At which biaxial strain in the (0001) plane does the density of MnSb (NiAs type) reach 7.124 g/cm³, within 0.020 g/cm³? Calculations with PBE in VASP answer this. The available settings are -2, -1, 0, +1 and +2 %. No others can be used.

First, a run at 0 %. It gives 7.223 g/cm³. The value so far is too high. It is known that stretching a crystal usually lowers its density. The next run therefore used +1 % and gave 7.121 g/cm³. This meets the target of 7.124 g/cm³ within the tolerance. The search ends after two runs.